Finding the biaxial strain in the (0001) plane for a target mean nearest-neighbour distance in GaBAs2 (R3m)

We look for the biaxial strain in the (0001) plane that brings the mean nearest-neighbour distance of GaBAs2 (R3m) to 2.1636 Å (tolerance 0.0008 Å), calculating with r2SCAN in GPAW 26.7.0. Runs are restricted to -2.25, -1.5, -0.75 and 0 %, and no other settings can be requested.

The first run, at -0.75 %, gives 2.1750 Å.

So far the result is too high. It is known that stretching a crystal usually moves its atoms apart, so -2.25 % is the next setting to try. It gives 2.1637 Å.

The result lies within the tolerance, and the search ends after two runs.